Which of 11 crystals that contain tantalum reaches a minimum direct gap of 3.03 eV, within 0.10 eV? To answer this, I computed the minimum direct gap of one candidate at a time with rev-vdW-DF2 in CP2K 2026.2. The following table gives the previously calculated mean nearest-neighbour distance for each candidate.

```
candidate                 mean nearest-neighbour distance (Å)
K2TaNbO6 (P4/mmm)                                      2.1646
TaPb2BiO6 (C2/m)                                       2.1424
Ta2O5 (Pmmn)                                           1.9072
Sr2TaInO6 (Fm-3m)                                      2.1729
TaNbCu2S6 (Pmc2_1)                                     2.2968
KTaO3 (cubic perovskite)                               2.1583
Ba2TaBiO6 (C2/m)                                       2.1816
TaCuAg2Te4 (P-42m)                                     2.6601
Ta2O5 (Cmcm)                                           1.8865
Li2TaNbS6 (Pmc2_1)                                     2.4099
Sr2TaGaO6 (Fm-3m)                                      2.1416
```

Earlier results for crystals that contain tantalum show that those with a larger mean nearest-neighbour distance mostly have a smaller minimum direct gap. I used this trend to guide the choice of candidates. My first calculation was for TaCuAg2Te4, giving 1.65 eV. With the result too low, I selected Li2TaNbS6, which has a smaller mean nearest-neighbour distance of 2.4099 Å. It yielded 0.47 eV. For Li2TaNbS6 the value moved away from the target rather than toward it. The mean nearest-neighbour distance therefore does not account for everything, but I kept using it as a guide. With the result too low, I selected Ta2O5 (Pmmn), which has a smaller mean nearest-neighbour distance of 1.9072 Å. It yielded 3.03 eV. This agrees with 3.03 eV within the tolerance, so no further candidates needed to be examined.